# Choosing the biaxial strain in the (001) plane for a set band gap in ZrSO (P2_13)

This search looks for the biaxial strain in the (001) plane that gives ZrSO (P2_13) a band gap of 2.253 eV ± 0.006 eV. The runs are made with PW91 in SIESTA 5.4.2. Before these calculations, all crystal structures had been relaxed with PBEsol. Runs are possible only at 0, +0.75, +1.5 and +2.25 %.

The first run is at 0 % and gives 2.375 eV.

At the extreme setting of the first run, the value is too high. This leaves settings on one side only. The search moves to +1.5 %. It gives 2.288 eV.

By a straight line through the last two results, the target lies at about +2.10 %. The nearest setting available is +2.25 %. There the result is 2.251 eV.

This is within the tolerance. The search ends.

The following table gives all runs in sequence.

```
strain (%)  band gap (eV)
0                   2.375
1.5                 2.288
2.25                2.251
```